Search over strain along [11-20] under uniaxial stress for a target band gap of Al3As2P (P3m1)

Runs with PBE in GPAW were carried out on Al3As2P (P3m1) to find the strain along [11-20] under uniaxial stress that gives a band gap of 1.22 eV, within 0.01 eV. Calculations can be carried out only at the following settings: -3, -2, -1 and 0 %.

A first run was made at 0 %, giving 1.40 eV. The first run used an extreme setting and gave too high a value. The search can therefore proceed in one direction only, and −1 % is selected next. The result is 1.31 eV. The linear estimate based on the last two runs is about −2.0 %. Since −2 % is the nearest available setting, it was chosen, giving 1.22 eV. As the target is reached within the tolerance, the search is stopped. Three runs were made in all.